Using PBE in VASP 6.6.1, I looked for the strain along [100] under uniaxial stress at which the transverse strain of V2PtP2Br2 (C2/m) equals 0.4 % to within 0.1 %. The settings available to me were limited to -2, -1, +1 and +2 %.

I started at +2 % and got -0.7 %. So far the value was too low. It is well established that a crystal that is stretched in one direction usually shrinks across it, so the next setting to try was +1 %, and it gave -0.4 %. A straight line through the last two runs reaches the target at about -1.7 %. The nearest setting available is -2 %, and it gives 0.8 %. Fitting a straight line to the last two runs points to about -1.0 %. The nearest setting, -1 %, gives 0.4 %. That result lies within the tolerance, so four runs were all it took.

Laid out in one place, and in the order in which they were made, the runs look like this.

```
strain (%)  transverse strain (%)
2                            -0.7
1                            -0.4
-2                            0.8
-1                            0.4
```